Using PET-OMat-S in UPET, we look for the pressure that gives Y2PTe2S (P-3m1) a density of 6.14 g/cm³, within 0.03 g/cm³. Only a discrete set of settings can be examined here, namely 0, 2, 4 and 8 GPa.

The search starts at 4 GPa, where the calculation gives 5.88 g/cm³. The value so far is too low. Since pressure raises the density, the next setting lies on the side that corrects this, and it is 8 GPa. It gives 6.16 g/cm³. The result meets the target of 6.14 g/cm³ within the tolerance, which ends the search after two runs.